At which biaxial strain in its plane does the minimum optical phonon frequency of WS2 (single layer) reach 293.18 cm⁻¹, within 0.70 cm⁻¹? We answer this with PBE calculations in CP2K 2026.2. Only a fixed set of settings can be used. These are -1.5, 0, +1.5 and +3 %.

We begin with 0 % and obtain 289.36 cm⁻¹.

This lies below the target. A second run at -1.5 % shows the direction. It gives 293.48 cm⁻¹.

It is within the tolerance. So two runs were enough to reach the target.